The question here is at which share of Se replaced by Te the mean nearest-neighbour distance of ZrSeS (single layer) reaches 2.662 Å, within 0.004 Å. We answer it with MACE-MPA-0 calculations in MACE. Only the following settings are available for runs: 0, 25, 50 and 75 %.

Our first setting is 0 %, which gives 2.621 Å.

With the first run at the end of the range already too low, every remaining candidate lies on one side. The workflow picks 25 % and obtains 2.636 Å.

Going by a straight line through the two latest results, the target should be at roughly 68 %. So we take 75 %, the nearest available, and obtain 2.670 Å.

We now know the target falls between 25 % and 75 %. At 50 %, between the two, we get 2.651 Å.

This search finishes without a setting inside the tolerance. The target of 2.662 Å sits between the results of the neighbouring settings 50 % and 75 %. The better of the two is 75 %, giving 2.670 Å, and a straight line between them meets the target at roughly 64 %.